The task is to find the biaxial strain in the (10-10) plane at which the electronic permittivity of LiTaO3 (R3c) reaches 4.658, within 0.004. This is answered by calculations with r2SCAN+D3(BJ) in the unnamed code. The structures entering these calculations were taken from an earlier relaxation with r2SCAN. Runs are possible at -1.6, -0.8, 0, +0.8 and +1.6 %, and at no intermediate or other setting.

The initial calculation at +0.8 % yields 4.606. This value is too low. Since a single run does not show in which direction to move, a second run is made at −0.8 %. It gives 4.646.

A linear estimate from the last two results places the target at about −1.28 %. The closest setting available, −1.6 %, gives 4.659. This is within the tolerance, and the search ends here.